Calculations with PBE, run in GPAW, are used to find the biaxial strain in the (001) plane at which CrCuF4 (Cmmm) has a mean nearest-neighbour distance of 1.9868 Å to within 0.0004 Å. The available settings are limited to -2.4, -1.2, 0, +1.2 and +2.4 %.

Starting at 0 % gives 1.9876 Å. So far the value is too high. It is known that stretching a crystal usually moves its atoms apart. Accordingly, −2.4 % is tried next and gives 1.9832 Å.

With the target bracketed by −2.4 % and 0 %, the next run is at −1.2 %, which gives 1.9854 Å. No setting meets the target. −1.2 % and 0 % are neighbours, and 1.9868 Å lies between their results, but neither is within the tolerance. The closest is 0 %, at 1.9876 Å. A straight line between the two reaches 1.9868 Å at about −0.4 %.